# A target effective electron mass among crystals that contain selenium

This search goes through 10 crystals that contain selenium for an effective electron mass of 0.516 mₑ, within 0.020 mₑ. rev-vdW-DF2 calculations in CP2K treat one candidate at a time. All geometries come from an earlier relaxation with PBE. Known values of the band gap, from earlier calculations:

| candidate | band gap (eV) |
|---|---|
| GePb3Te2SeS (Pmm2) | 0.496 |
| Zn3Hg2PbSe6 (Cm) | 0.952 |
| Pb4Te2SeS (Pmm2) | 0.365 |
| Zn4TeSe3 (P-43m) | 0.799 |
| Zn3Cd2PbSe6 (Cm) | 1.113 |
| Zn4Te3Se (P-43m) | 0.796 |
| Zn3CdHgPbSe6 (Cm) | 0.930 |
| KSbSe2 (P2/c) | 1.026 |
| AgAuSe (Cmme) | 1.338 |
| NaAuSe (Cmme) | 1.737 |

For crystals that contain selenium, earlier results link a larger band gap to a larger effective electron mass in most cases, which helps pick the next candidate.

Starting with KSbSe2 gives 0.375 mₑ. The result falls short of the target, so a crystal with a larger band gap follows. AgAuSe, with 1.338 eV, gives 0.517 mₑ. This is the crystal that was looked for, so the search ends.